**Data for crystals with the half-Heusler structure: locating a given minimum optical phonon frequency**

A minimum optical phonon frequency of 125.3 cm⁻¹, to within 4.0 cm⁻¹, is sought among 11 crystals with the half-Heusler structure. Each candidate in turn is calculated with r2SCAN in VASP. The table below gives the bulk modulus of each candidate, taken from earlier calculations.

```
candidate	bulk modulus (GPa)
InNiSb	95.41
InNiSn	96.29
CoPtSi	221.20
MnPtSb	118.84
LuNiP	127.81
LaPtSb	92.83
YPtSb	107.91
PdPtSi	203.45
InNiBi	82.06
ScPtSb	124.38
NiRuSi	207.60
```

Previous work on crystals with the half-Heusler structure shows that a higher bulk modulus usually goes with a higher minimum optical phonon frequency. Within crystals with the half-Heusler structure, this serves as a guide when choosing which candidate to calculate. The first calculation, for NiRuSi, yields 221.4 cm⁻¹. Since the result exceeds the target, YPtSb is chosen next for its lower bulk modulus of 107.91 GPa. Its value is 125.1 cm⁻¹. Being within the tolerance, this crystal satisfies the search, and no further candidates are examined.